The aim here is to find the biaxial strain in the (001) plane that gives HfO2 (P4_2/nmc) a minimum direct gap of 4.90 eV, within 0.02 eV. I ran the calculations with PBE in CP2K 2026.2. Runs can be done at -1.6, -0.8, 0, +0.8 and +1.6 % and at no other setting.

I started at 0 %, which gave 4.83 eV. The value is too low, and one run alone does not show the direction. A second run at +1.6 % gave 4.51 eV. Wrong direction. On the other side, at −1.6 %, I got 4.96 eV. Drawing a straight line through the last two results, I expected the target near −1.17 %. The closest setting I could use was −0.8 %, which gave 4.89 eV. Since this lies within the tolerance, no further runs were needed. The search took four runs in total.